Which biaxial strain in the (001) plane gives Pt2Ru2Si3Ge (Pm) the wanted in-plane stress

The task is to find the biaxial strain in the (001) plane that gives Pt2Ru2Si3Ge (Pm) an in-plane stress of 9.0 GPa within 1.0 GPa. Each run is an r2SCAN calculation in VASP 6.6.1. Only -3, -1.5, +1.5 and +3 % are available as settings for the runs.

I started at +1.5 %, which gives 4.7 GPa. So far the value is too low. The next setting follows from the fact that more stretching needs more tensile stress, which points to +3 %. Its result is 8.8 GPa. That is within the tolerance, so the search stops here.